In this example, the question is at which biaxial strain in the (010) plane the density of BaMo2Se2O11 (Cmc2_1) reaches 4.311 g/cm³, within 0.006 g/cm³. To answer it, we run calculations with optB88-vdW in CP2K 2026.2. For this question, the allowed settings are 0, +0.75, +1.5 and +2.25 %. A run at any other setting is not possible.

To begin, a run at +0.75 % yields 4.356 g/cm³. So far the value is too high. Since stretching a crystal usually lowers its density, the next setting should lie on the side this points to, so we try +1.5 %. It gives 4.330 g/cm³. Using a straight line through the two latest results, the estimate is about +2.05 %. The closest setting we can use is +2.25 %, and it yields 4.299 g/cm³. Neighbouring settings +1.5 % and +2.25 % bracket the target of 4.311 g/cm³, yet neither comes within the tolerance, so no setting works here. Of the two, +2.25 % comes closest, giving 4.299 g/cm³. Drawing a straight line between the two results, we would reach the target at about +1.96 %.